For Si3Ge3N8 (R3), the task is to find the strain along [0001] under uniaxial stress at which the transverse strain equals 0.16 % to within 0.03 %. The runs below are PBEsol calculations done in VASP. The set of allowed settings is limited to -1.5, -0.75, +0.75 and +1.5 %.

We start at +1.5 %. This gives -0.30 %. To correct a value that is too low, we use the fact that a crystal that is stretched in one direction usually shrinks across it. This leads to +0.75 %, and the run gives -0.15 %. From the last two runs, a linear estimate gives about -0.80 %. The run at -0.75 %, the nearest setting available, yields 0.15 %. Since this is close enough to 0.16 %, the search is complete.